The band gap of films that contain nitrogen and the search for a set value

We have 10 films that contain nitrogen. We want one whose band gap is 2.570 eV, give or take 0.100 eV. The band gap comes from LDA calculations in VASP 6.6.1, one crystal after another.

From earlier calculations, the mean nearest-neighbour distance of each candidate is known:

| candidate | crystal structure | film | mean nearest-neighbour distance (Å) |
|---|---|---|---|
| AlN(10-10) | wurtzite | 5.4 Å | 1.78 |
| GaN(110) | zinc blende | 6.3 Å | 1.87 |
| NbAlN2(11-20) | R-3m | 5.7 Å | 1.97 |
| RuWN2(11-20) | P3m1 | 8.5 Å | 1.95 |
| Zr2HfN3(10-10) | P-3m1 | 11.0 Å | 2.15 |
| Si2N2O(110) | Cmc2_1 | 9.3 Å | 1.65 |
| Ta3W2N5(11-20) | – | 7 Å, W at the surface | 2.11 |
| InAlN2(110) | I-42d | 9.9 Å | 1.91 |
| Sc3Ga2N5(100) | C2/m | 13.9 Å | 2.06 |
| TiN(110) | rock salt | 8.9 Å | 2.02 |

In films that contain nitrogen, mean nearest-neighbour distance and band gap mostly move in opposite directions: a larger mean nearest-neighbour distance goes with a smaller band gap. Earlier results show this, and we use it here.

We calculate Zr2HfN3(10-10) first. It gives 0.000 eV. Below the target. Next candidate: AlN(10-10), with a smaller mean nearest-neighbour distance of 1.78 Å. Result: 2.574 eV. So the search ends with this crystal, close enough to 2.570 eV.